### Selecting one of the crystals of two elements by its volume per atom

We search 9 crystals of two elements for a volume per atom of 19.91 Å³, within 1.00 Å³. Each candidate is calculated in turn with PBE in the unnamed plane-wave code.

The mean atomic mass of each candidate is already known. It is listed below.

| candidate | mean atomic mass (u) |
|---|---|
| WCl (P3m1) | 109.65 |
| SnTe (NiAs type) | 123.16 |
| TlO3 (P6_3/mmc) | 63.09 |
| NaSr2 (P6_3/mmc) | 66.08 |
| Mg5Te3 (P-3m1) | 63.04 |
| BaY2 (CdI2 type) | 105.05 |
| Be5Te (P321) | 28.78 |
| Rb2Nb (P6/mmm) | 87.95 |
| CaZr (P4/mmm) | 65.65 |

Earlier data on crystals of two elements show a trend. A higher mean atomic mass mostly comes with a larger volume per atom.

We start with BaY2, which gives 38.65 Å³. The value is above the target, so we pick a lower mean atomic mass. Mg5Te3 has 63.04 u and gives 28.07 Å³. From a straight line through the last two points, the target lies near a mean atomic mass of 30.64 u. We take Be5Te, at 28.78 u, and get 12.08 Å³. The search stopped after three runs. According to the results and the search rule, the wanted mean atomic mass lies between 28.78 u and 63.04 u. No untried candidate has a mean atomic mass in this range. The closest result was 12.08 Å³, for Be5Te.